Among 15 crystals that contain lithium, a crystal with a minimum direct gap within 0.10 eV of 0.69 eV is sought. Each candidate is calculated in turn with revTPSS, using VASP 6.6.1. The crystal structures were relaxed beforehand with PBEsol.

The following table lists the mean atomic mass of each candidate, which is already available.

```
candidate   structure  mean atomic mass (u)
LiLu4AlSe8      F-43m                    98
LiNbBr6           R-3                    72
Li3AgH8N4         I-4                    12
Li2NbVO6           R3                    25
CsLiTaNbO6        R3m                    51
LiNbF6            R-3                    27
Li2TaNbO6         R-3                    38
KLiBi2O6          R32                    56
Li2NbVO6          R-3                    25
Li2NbBiO6         R-3                    41
Li2BiAsO6          R3                    39
NaLiBi2O6         R32                    54
LiNbO3            R3c                    30
Li2TaNbO6          R3                    38
LiVF3             R-3                    23
```

The choice is guided by earlier results for crystals that contain lithium, in which a higher mean atomic mass mostly coincides with a smaller minimum direct gap.

The first candidate is KLiBi2O6, with a minimum direct gap of 0.33 eV. Below the target, the search moves to a lower mean atomic mass and takes CsLiTaNbO6 (51 u). This gives 2.90 eV. Being above the target, this calls for a higher mean atomic mass. NaLiBi2O6, at 54 u, gives 0.69 eV. The crystal matches the target value 0.69 eV within the tolerance, which ends the search.